Finding the right pressure for a chosen longitudinal speed of sound in NaYS2 (R-3m)

For NaYS2 (R-3m), the aim is a longitudinal speed of sound of 5.40 km/s, within 0.01 km/s. The question is what pressure gets there, and PBEsol calculations in VASP answer it. The calculations can only be run at a fixed set of settings: 0, 0.5, 1 and 2 GPa.

The first run, at 2 GPa, gives 5.55 km/s.

With the first run at a limit of the range and its value too high, the remaining candidates all lie on one side. Trying 1 GPa next gives 5.40 km/s. This lands close enough to the target of 5.40 km/s, and the search stops there.